A mean nearest-neighbour distance of 2.81 Å, within 0.02 Å, is sought among 10 crystals of two elements. The mean nearest-neighbour distance of each candidate is obtained separately from a SevenNet-0 calculation in SevenNet. The following table lists the candidates with the mean atomic mass of each, taken as known.

```
candidate,structure,mean atomic mass (u)
TiIr3,Cu3Au type,156.13
Ta8C5,R-3m,115.97
IrMo,R-3m,144.09
Ag5Hg4,I4/mmm,149.08
In2Co,I4/mmm,96.19
Si7Ge,R3m,33.65
NiCu,P4/nmm,61.12
SiO2,P3_221,20.03
Ge3As4,P6_3/m,73.94
NiSe,NiAs type,68.83
```

Among crystals of two elements, a higher mean atomic mass has generally gone together with a larger mean nearest-neighbour distance in earlier results, which helps to decide which candidate to try.

Starting with Ag5Hg4, the calculation gives 2.97 Å.

The value is too high, which points to a lower mean atomic mass. The next choice, Ta8C5 at 115.97 u, yields 2.20 Å.

By a linear estimate from the last two results, the target corresponds to a mean atomic mass near 142.20 u. The closest remaining candidate is IrMo (144.09 u), which yields 2.76 Å.

After three runs, the closest result remains that of IrMo, at 2.76 Å. The search rule and the values obtained so far indicate that the wanted crystal has a mean atomic mass between 144.09 u and 149.08 u, and as no untried candidate lies in that range, the search ends without a match.